HfPbO3 (P4mm): adjusting the strain along [001] under uniaxial stress to obtain a set density

This search looked for the strain along [001] under uniaxial stress that gave HfPbO3 (P4mm) a density of 10.34 g/cm³, within 0.01 g/cm³. The density was calculated with PBEsol, using ABINIT. Because runs were possible at -1.6, -0.8, 0, +0.8 and +1.6 % only, the search was restricted to this set of settings.

The search began at -0.8 %, with a result of 10.31 g/cm³. At this point the value was too low. From physics, stretching a crystal usually lowers its density. Following this, -1.6 % was run next and gave 10.35 g/cm³.

As this was close enough to 10.34 g/cm³, the search was finished. By interpolating between the runs, I estimated that exactly 10.34 g/cm³ would be reached at about -1.400 %.